## Crystals that contain tellurium: selection by band gap

This section searches 14 crystals that contain tellurium for one with a band gap of 0.205 eV to within 0.030 eV, calculating the band gap of each candidate in turn with PBE in GPAW 26.7.0. Structures: relaxed with PBEsol prior to the calculations reported here.

Candidates and their known mean atomic mass:

```
candidate,structure,mean atomic mass (u)
Zn2CdTeS2,P3m1,72.5
InAuTe2,P3m1,141.7
SnTeSe,P3m1,108.4
BeTe4S,I-4,91.9
CoTe2,CdI2 type,104.7
Zn6Te5Se,P3m1,92.4
Mg2HgTe2Se,Imm2,97.2
WTeO6,P4mm,50.9
YCuTe2,P3m1,101.9
MnCdTe2,R3m,105.6
PdPtTe2,P-3m1,139.2
Be3HgTe2S2,P3m1,68.4
Cd3HgTe4,P3m1,131.0
ZnCdTeSe,Pmm2,96.1
```

The selection uses a trend seen in earlier results for crystals that contain tellurium: a higher mean atomic mass mostly comes with a smaller band gap. Mg2HgTe2Se is taken first. Result: 1.085 eV. This is too high, so a crystal with a higher mean atomic mass is next: InAuTe2, with a mean atomic mass of 141.7 u. It gives 0.000 eV. By a linear estimate, the target corresponds to a mean atomic mass of roughly 133.3 u. Of those left, Cd3HgTe4, at 131.0 u, is the closest and yields 0.233 eV. With a deviation from 0.205 eV inside the tolerance, this crystal is the one sought.